The aim is to find, among 15 crystals of four elements, one with a minimum direct gap of 1.419 eV, within 0.100 eV. Candidates are calculated one at a time with PBEsol in VASP. Earlier calculations give the formation energy for each candidate, as listed below.

```
candidate,structure,formation energy (eV/atom)
Ga4SbAsP2,Pmm2,-0.2645
KNaGeF6,F-43m,-2.7411
Sr2GaSbO6,P4/mbm,-2.3324
AlGa2Ag3O6,C2/m,-1.5684
Zn2GaAgS4,Pmn2_1,-0.6631
CaCd2C3N6,C2/m,-0.2894
Mg2TaAlO6,Fm-3m,-2.5742
LaAlGaSb3,P3m1,-0.1784
Al5InAs4P2,Pmm2,-0.4192
Hf2NiPtGe2,P-4m2,-0.8829
ScTaGe2O6,P4/mmm,-2.0844
TaCu3As2I2,Cmm2,-0.0853
Y2GaInS6,P-6m2,-1.2653
YSc3Al2O9,P3m1,-3.1912
Mg2Zn3PbTe6,P3m1,-0.4602
```

Among crystals of four elements, a higher formation energy has mostly gone with a smaller minimum direct gap in earlier results. The search uses this as a guide.

First, YSc3Al2O9 is calculated, giving 3.148 eV. ScTaGe2O6 follows, as its formation energy of −2.0844 eV/atom is higher and the last result was too high. The result is 1.452 eV. That value lies within the tolerance, and the search among crystals ends here after two runs.